Finding the biaxial strain in the (001) plane that gives KLaTi2O6 (I-42m) a chosen band gap

Suppose we want the band gap of KLaTi2O6 (I-42m) to be 1.75 eV, within 0.02 eV. At which biaxial strain in the (001) plane does this happen? We find out through calculations with PBEsol, run in SIESTA 5.4.2. Only -1.5, 0, +1.5 and +3 % are available as settings for the runs, and any answer must be chosen from among them.

Our first calculation, at 0 %, yields 1.94 eV. The value is above the target. Since one run does not show the direction, we try −1.5 % next and get 2.06 eV. If we draw a straight line through the two most recent results, it meets the target near +2.4 %. We therefore run at +3 %, the closest available setting, and get 1.74 eV. This is close enough to 1.75 eV to count as a match, so no further runs are needed. In total we made three runs.